### Adjustment of biaxial strain in the (0001) plane toward a set volume per atom for TiSnSeS3 (P3m1)

The volume per atom of TiSnSeS3 (P3m1) was to be brought to 21.9 Å³, within 0.1 Å³, by choosing the biaxial strain in the (0001) plane. Each run used MACE-MPA-0+D3(BJ) in MACE. Runs were possible only at 0, +0.8, +1.6 and +2.4 %.

A first calculation at 0 % returned 21.6 Å³. The value so far was too low. Since stretching a crystal usually gives it more volume, the next run used +1.6 %, which gave 22.1 Å³. A straight line through the two latest runs gave about +0.96 % for the target, so the next run was at +0.8 %, the closest available. It gave 21.9 Å³. That met the target of 21.9 Å³ within the tolerance, which closed the search.

For reference, each run is listed below in order of execution.

```json
[
  {"strain (%)": 0, "volume per atom (Å³)": 21.6},
  {"strain (%)": 1.6, "volume per atom (Å³)": 22.1},
  {"strain (%)": 0.8, "volume per atom (Å³)": 21.9}
]
```